The objective was a volume per atom of 10.28 Å³ (tolerance 0.02 Å³) for Ti3WO8 (P2/m), adjusted through the pressure. Runs were done in VASP with PBEsol. No runs could be made outside the settings 0, 2.5, 5 and 7.5 GPa.

At 0 GPa, the initial run yielded 10.59 Å³. Because pressure lowers the volume per atom, and because the value so far was too high, the search continued with 2.5 GPa. This run gave 10.47 Å³. A straight-line estimate through the last two results gave roughly 6.5 GPa. Rounded to the nearest available setting, 7.5 GPa, this yielded 10.27 Å³. That value lay within the tolerance, and the search was closed.